## Which share of As replaced by P gives ZrAs2 (Pnma) the mean nearest-neighbour distance I wanted

The question is at which share of As replaced by P the mean nearest-neighbour distance of ZrAs2 (Pnma) reaches 2.594 Å, within 0.006 Å. I answered it with PBEsol calculations in VASP 6.6.1. I can only run the calculations at 0, 37.5, 50, 87.5 and 100 %, so the answer has to come from one of those settings.

I started at 100 % and got 2.580 Å. A run at one limit of the range gave a value that is too low. The search can only move inward from there. Next comes 87.5 %, with a result of 2.594 Å. Since this is within the tolerance, I ended the search here.